We look for the pressure at which ZnCd5O6 (P-3m1) has a volume per atom of 11.8 Å³, within 0.1 Å³, and run LDA calculations in CP2K to find it. Runs exist only at the following settings: 0, 5, 10 and 20 GPa.

The search begins at 0 GPa, which gives 12.2 Å³.

The current value is too high, and pressure lowers the volume per atom. The search therefore continues with 5 GPa, where it finds 11.8 Å³.

The result is close enough to the target, and no further run is needed.